For AlGa2InO6 (R3), we look for the biaxial strain in the (0001) plane that brings the mean nearest-neighbour distance to 1.954 Å, allowing a tolerance of 0.002 Å. Each run is a calculation with SevenNet-0 in SevenNet 0.13.0. The calculations are limited to a fixed set of settings, namely 0, +1, +2 and +3 %, and no values in between are available.

A first run at 0 % yields 1.950 Å.

The value so far is too low. Since stretching a crystal usually moves its atoms apart, the next setting should lie on the side this indicates, and so we take +1 %, which gives 1.959 Å. Here the search ends without a match. The settings 0 % and +1 % are neighbours, and the target of 1.954 Å falls between their results, but neither result lies within the tolerance. The closer of the two is 0 %, at 1.950 Å. A straight line between the two results would reach the target at about +0.4 %.